# Data on NaBiBr2F2 (P4mm): minimum direct gap versus biaxial strain in the (001) plane

The aim here is to find the biaxial strain in the (001) plane at which the minimum direct gap of NaBiBr2F2 (P4mm) reaches 2.62 eV within 0.02 eV, using HSE06 calculations in VASP. The calculations start from structures that had already been relaxed with PBE. Runs are available at -1, 0, +1 and +2 % and at no other settings, which means the setting in question can only be one of these.

At +1 %, the first value obtained is 2.53 eV. Since the value is too low and one run cannot indicate the direction, a second calculation is carried out at -1 %, with a result of 2.29 eV.

Drawing a straight line through the two most recent points puts the target at roughly +1.8 %, and the run at +2 %, the nearest available setting, yields 2.62 eV. Since the value is within the tolerance, the search ends at this run, having used three runs in total.